In this exercise, we look for the biaxial strain in the (110) plane at which AlPt3 (Cu3Au type) has a strain normal to the plane of 1.403 %, to within 0.200 %. The calculations use MEAM in LAMMPS. The available runs cover -1.6, -0.8, +0.8 and +1.6 %, and no other settings.

Our first run is at +0.8 %. The result is −0.874 %. So far the value is too low. Since a crystal that is stretched in a plane usually gets thinner across it, the next run uses −1.6 %, which gives 2.045 %.

The linear estimate from the last two runs is about −1.07 %. Of the available settings, −0.8 % is nearest. It gives 0.967 %. No setting reaches the target. The neighbouring settings −1.6 % and −0.8 % give results on either side of 1.403 %, but neither is within the tolerance. The closest is −0.8 %, with 0.967 %. A straight line between the two results reaches 1.403 % at about −1.12 %.